The aim is to find, among 9 crystals of space group Pmc2_1 that contain silicon, one with a transverse speed of sound of 3.001 km/s, within 0.040 km/s. Candidates are calculated one by one with MACE-MPA-0 in MACE 0.3.16. The mean atomic mass is already known for every candidate:

| candidate | mean atomic mass (u) |
|---|---|
| CoPdSi2 | 55.38 |
| Ru2SiGe | 75.71 |
| PdPtSiGe | 100.55 |
| CoPtSi2 | 77.55 |
| NiPtSiGe | 88.62 |
| Ti2SiGe | 49.11 |
| Ni2SiGe | 54.53 |
| CoIrSi2 | 76.83 |
| Ti2NiPdSi2 | 52.84 |

For crystals of space group Pmc2_1 that contain silicon, earlier results show mean atomic mass and transverse speed of sound mostly moving in opposite directions. A higher mean atomic mass therefore points to a lower transverse speed of sound. Candidate one is Ru2SiGe, at 3.513 km/s. A higher mean atomic mass should lower the result, so PdPtSiGe (100.55 u) follows and gives 2.173 km/s. The last two results, joined by a straight line, place the target at a mean atomic mass of about 85.20 u. NiPtSiGe, at 88.62 u, is nearest and gives 2.493 km/s. Since the result lies below the target, CoIrSi2 comes next, with a lower mean atomic mass of 76.83 u. Its value is 2.963 km/s. With this result, the crystal sought is found after four runs.